**Searching among crystals that contain boron for a crystal with a chosen formation energy**

Calculations at the rev-vdW-DF2 level in VASP are used here to find, one by one, which of 14 crystals that contain boron has a formation energy of -0.4998 eV/atom, within 0.0400 eV/atom.

Earlier calculations already provide mean nearest-neighbour distance for all candidates, summarised in this table.

| candidate | structure | mean nearest-neighbour distance (Å) |
|---|---|---|
| Sc2GaBN4 | Pmm2 | 1.7580 |
| Ga3B3As2N4 | P3m1 | 1.9235 |
| AlBAs2 | Pmma | 2.0684 |
| AlGaBN3 | Cmcm | 1.6589 |
| AlIn2B3N6 | P-6 | 1.6006 |
| AlB3As2N2 | Pmm2 | 1.6333 |
| GaB7P8 | Pmm2 | 1.8877 |
| GaB5As3N3 | P-6m2 | 1.8288 |
| Al3B3SbN5 | P3m1 | 1.7788 |
| Al3B3PN5 | P-6m2 | 1.7224 |
| GaBAsN | Amm2 | 1.6845 |
| YAlBN3 | P3m1 | 1.8461 |
| GaB5SbN5 | P3m1 | 1.7368 |
| AlB2N3 | P-3m1 | 1.5950 |

For crystals that contain boron, earlier results indicate that formation energy is mostly higher where mean nearest-neighbour distance is larger. The search uses this to pick candidates. Starting with AlBAs2, the calculation gives 0.3771 eV/atom. Since the result is too high, Al3B3SbN5 is chosen next for its smaller mean nearest-neighbour distance of 1.7788 Å, and it gives -0.1932 eV/atom. From the last two results, a straight line points to a mean nearest-neighbour distance of about 1.6231 Å. Closest to that is AlB3As2N2, with 1.6333 Å, which gives -0.0386 eV/atom. Contrary to the rule of thumb, the value for AlB3As2N2 lies further off, so mean nearest-neighbour distance does not settle everything. The search goes on from here. Since the result is above the target, AlB2N3 is chosen next for its smaller mean nearest-neighbour distance of 1.5950 Å. Its result is -0.6070 eV/atom. Joining the last two results by a straight line gives a mean nearest-neighbour distance of about 1.6022 Å. AlIn2B3N6, with 1.6006 Å, is nearest among those left and yields -0.4932 eV/atom. Being within the tolerance, this crystal concludes the search.